Calculations with optB88-vdW in CP2K 2026.2 are used to determine the strain along [110] under uniaxial stress at which the volume per atom of FeN (zinc blende) equals 9.523 Å³, within 0.004 Å³. It is assumed that runs are possible at -1.6, -0.8, 0, +0.8 and +1.6 % and at no other settings.

The search is begun at +0.8 %, where 9.504 Å³ is found. It is known that stretching a crystal usually gives it more volume. With the current value too low, the setting is therefore moved to +1.6 %, and 9.525 Å³ is obtained. This is within the tolerance, and the search is ended. Interpolation between the calculated points places exactly 9.523 Å³ at roughly +1.524 %.